This record asks which of 14 crystals of space group P4/mmm has a mean nearest-neighbour distance of 2.58 Å, to within 0.03 Å. The mean nearest-neighbour distance is calculated for one candidate at a time with PET-OMat-S in UPET 0.3.1.

Each candidate's mean atomic mass, known in advance, is as follows.

\begin{tabular}{lr}
\hline
candidate & mean atomic mass (u) \\
\hline
Cs2GaAuI6 & 129.4 \\
TiAl5Cu & 35.2 \\
LiCdPt6 & 161.2 \\
CaSn2PbO6 & 58.1 \\
AgBiSe2 & 118.7 \\
VCu3 & 60.4 \\
ZrHfSiC & 77.5 \\
NiSi2 & 38.3 \\
BaTiAl2O6 & 33.5 \\
Ge4Se3S & 69.9 \\
GaPt6Pb & 180.9 \\
Fe2PdRu & 79.8 \\
Ti3CrN4 & 31.5 \\
TiAl2Ag & 52.4 \\
\hline
\end{tabular}

Earlier results for crystals of space group P4/mmm show that those with a higher mean atomic mass mostly have a larger mean nearest-neighbour distance, and this guided the choice of candidates.

First candidate: ZrHfSiC, 2.52 Å. With the result too low, the next choice is Fe2PdRu, which has a higher mean atomic mass (79.8 u). The calculation gives 2.59 Å. The search ends with this crystal, whose result is within the tolerance.